## A screen of crystals of four elements for a desired mean nearest-neighbour distance

The question addressed here is which of 13 crystals of four elements has a mean nearest-neighbour distance of 1.7997 Å, within 0.0400 Å. The mean nearest-neighbour distance is calculated with PET-MAD-S 1.6 in UPET for one candidate at a time.

The mean atomic mass of each candidate is already known and is listed in the table below.

```
candidate	mean atomic mass (u)
YScAl2N4 (P2/m)	30.48
Ta5NbPtIr (Pmm2)	173.12
Y2GaBN4 (Pm)	39.30
ScAl3Ga2N6 (Cm)	29.12
SrHfPt2Bi2 (R3m)	179.04
Sc3Al2InN6 (P3m1)	32.31
NaLaTi2O6 (I-42m)	35.36
AlGa3P2N2 (Cmm2)	40.76
Cs2SI3Br3 (R3m)	102.03
Cu2HgSnTe4 (I-4)	119.60
Ti2SiGeO8 (Immm)	27.04
Sc5ZrVTe2 (Amm2)	69.13
Hf2GeSnO8 (Cmmm)	56.36
```

Earlier results for crystals of four elements show that those with a higher mean atomic mass mostly have a larger mean nearest-neighbour distance, and this trend guides the choice of candidates.

The search opens with Cs2SI3Br3, for which the mean nearest-neighbour distance comes to 2.9121 Å.

The result is too high, so a candidate with a lower mean atomic mass is needed, and Ti2SiGeO8, at 27.04 u, gives 1.8376 Å.

With this result, the crystal in question is identified as the one that was sought, after two runs in total.